Using rVV10 in the unnamed plane-wave code, we seek the biaxial strain in the (010) plane for which the band gap of WMo3Te4Se4 (Imm2) comes to 0.540 eV, allowing a tolerance of 0.008 eV. Runs were possible at 0, +0.75, +1.5 and +2.25 % and at no other settings, which limits the question to these points.

The first run, at +1.5 %, gives 0.601 eV. This is too high, and a single run does not show which way to go, so a second run is made at +0.75 %. It gives 0.655 eV. From the last two runs, a linear estimate puts the target at roughly +2.35 %. At +2.25 %, the closest setting available, the result is 0.538 eV. The value is therefore acceptable, and the search concludes after three runs in total.

All of these runs are collected in the following table in the order in which they were carried out.

| strain (%) | band gap (eV) |
|---|---|
| 1.5 | 0.601 |
| 0.75 | 0.655 |
| 2.25 | 0.538 |